At which biaxial strain in the (001) plane does the volume per atom of In2CdO4 (Imma) reach 14.30 Å³, to within 0.01 Å³? Calculations with MACE-MPA-0 in MACE 0.3.16 can answer that. The search is confined to -0.75, 0, +0.75 and +1.5 %, as these are the only settings at which runs can be made.

The search opens at 0 %, with a result of 14.39 Å³. The result so far is too high, and physics points the way: stretching a crystal usually gives it more volume. Moving accordingly to -0.75 % gives 14.31 Å³. That meets the target: at -0.75 %, the value is 14.31 Å³, after two runs in all.